**Finding the biaxial strain in the (001) plane for a target in-plane stress in NbWO4 (Cmmm)**

The task is to find the biaxial strain in the (001) plane that gives NbWO4 (Cmmm) an in-plane stress of 6.984 GPa. The result may differ from the target by 1.000 GPa. Each run uses PET-MAD-S 1.6 in UPET. The only settings that can be computed are -2.4, -1.2, +1.2 and +2.4 %.

At -1.2 %, the first run gives -6.873 GPa. The current value is too low. From physics, more stretching needs more tensile stress. The search therefore moves to +2.4 %. This run gives 12.876 GPa. Drawing a straight line through the last two results gives about +1.3 % for the target. The nearest setting available is +1.2 %. It yields 6.720 GPa. This value, 6.720 GPa at +1.2 %, lies within the tolerance. The search ends here after three runs.